### Screening crystals with the zinc-blende structure for a specified volume per atom

This entry documents a search among 12 crystals with the zinc-blende structure for a volume per atom of 22.1 Å³ (tolerance 0.8 Å³), evaluating candidates individually with LAK in VASP.

The mean atomic mass, known for all candidates, is given in the table below.

```
candidate,mean atomic mass (u)
AlN,20.49
BeSe,43.99
BeS,20.54
SiGe,50.36
AlSb,74.37
VN,32.47
CdSe,95.69
GeC,42.32
BN,12.41
GaN,41.87
GaP,50.35
InN,64.41
```

For crystals with the zinc-blende structure, earlier results indicate that mean atomic mass and volume per atom mostly rise together. Candidates with a higher mean atomic mass are therefore expected to have a larger volume per atom. The search starts with AlN, which gives 10.5 Å³. Since the result is below target, SiGe is chosen for its higher mean atomic mass of 50.36 u. It gives 22.2 Å³. The result is close enough to 22.1 Å³, so this is the crystal that was looked for. The search took two runs.